The task is to find, among 12 films that contain sulfur, a crystal whose ionisation energy is 4.747 eV, within 0.090 eV. Each candidate is calculated in turn with HSE06 as implemented in VASP. Relaxation of the crystal structures had been carried out earlier, with PBEsol.

As a starting point, the table below gives the band gap of each candidate, taken from earlier calculations.

\begin{tabular}{lrrr}
\hline
candidate & crystal structure & film & band gap (eV) \\
\hline
NaS(11-20) & P6\_3/mmc & 8.9 Å & 2.6 \\
Zn2SeS(110) & – & 8 Å, S at the surface & 3.1 \\
Al2S3(10-10) & R-3c & 7.0 Å & 3.2 \\
MgHg2SeS2(11-20) & P3m1 & 6.3 Å & 2.3 \\
BaS(110) & rock salt & 11.2 Å & 2.5 \\
ZnBeS2(11-20) & R3m & 9.0 Å & 3.7 \\
AlAgS2(110) & I-42d & 9.9 Å & 3.1 \\
HgS(10-10) & P3\_221 & 8.3 Å & 2.0 \\
Pb2SeS(110) & P4mm & 18.4 Å & 1.4 \\
Sn2TeS(11-20) & R-3m & 4.3 Å & 1.6 \\
ZnS(10-10) & – & 10 Å, S at the surface & 3.5 \\
MgZn2S3(11-20) & P3m1 & 5.8 Å & 3.8 \\
\hline
\end{tabular}

Among films that contain sulfur, a larger band gap has mostly gone together with a higher ionisation energy in earlier results, and the choice of candidates is guided by this.

1. The first candidate is Sn2TeS(11-20), with an ionisation energy of 5.129 eV.
2. Since the result is too high, the next candidate should have a smaller band gap. We choose Pb2SeS(110), with 1.4 eV, and obtain 4.686 eV.

No further crystals need to be examined, since this one meets the target within the tolerance.